At which biaxial strain in the (110) plane does the mean nearest-neighbour distance of Ni2PCl (P-4m2) reach 2.215 Å, within 0.001 Å? Runs with PBE in VASP answer this. Runs are restricted to -0.8, 0, +0.8 and +1.6 %, and the search is confined to these settings.

The first run, at +0.8 %, gives 2.219 Å. It is known that stretching a crystal usually moves its atoms apart. Because the current value is too high, the next run used -0.8 % and obtained 2.211 Å. A straight line through the last two runs reaches the target at about 0.00 %. The nearest available setting, 0 %, gives 2.215 Å. Since the result is within the tolerance, the search ends.